The 13 crystals of space group P-6m2 considered here are calculated one at a time with PBEsol in the unnamed plane-wave code, until one gives an elastic constant C13 of 21.7 GPa within 5.0 GPa.

Earlier calculations give the volume per atom of every candidate, as set out in the following table.

| candidate | volume per atom (Å³) |
|---|---|
| Ta2P3 | 16.40 |
| AlGaIn2S6 | 20.66 |
| TiGa2Ag | 15.99 |
| Nb2MoCN2 | 10.57 |
| HfNbC2 | 12.03 |
| Zr4AlSiN2 | 15.59 |
| Cu6RhIr | 12.05 |
| CoCu2Ag | 12.62 |
| Cu2AgSn | 17.34 |
| W2SiGe | 15.13 |
| SrMgGe | 27.46 |
| Zr2TaNbN4 | 11.04 |
| TiV2CN2 | 8.95 |

The choice is guided by earlier results for crystals of space group P-6m2, in which a larger volume per atom is mostly accompanied by a lower elastic constant C13. The search begins with Nb2MoCN2, which gives 162.6 GPa. The value lies above the target, so SrMgGe, whose volume per atom of 27.46 Å³ is larger, is calculated next, giving 20.4 GPa. As the value meets the target of 21.7 GPa within the tolerance, the search ends with this crystal.